Searching crystals with the cubic perovskite structure for a target formation energy

Among 8 crystals with the cubic perovskite structure, one with a formation energy of -1.1670 eV/atom (tolerance 0.0600 eV/atom) is wanted. Candidates are calculated singly with PET-OMat-S in UPET.

For each candidate, the mean nearest-neighbour distance is already known from previous calculations:

```
candidate  mean nearest-neighbour distance (Å)
RbPbBr3                                 3.2388
CuPbH3                                  2.0411
CsSnBr3                                 3.1953
LiSrH3                                  2.0589
YMnS3                                   2.4860
CsGeI3                                  3.2564
RbGeBr3                                 3.0206
KCuH3                                   2.0162
```

Earlier results for crystals with the cubic perovskite structure show that those with a larger mean nearest-neighbour distance mostly have a lower formation energy. This guides the choice of the next candidate. First, CsSnBr3 is calculated, giving a formation energy of -1.3707 eV/atom. The value falls short. RbGeBr3, with a smaller mean nearest-neighbour distance of 3.0206 Å, is tried next and gives -1.1964 eV/atom. This crystal meets the target of -1.1670 eV/atom within tolerance, so the search stops.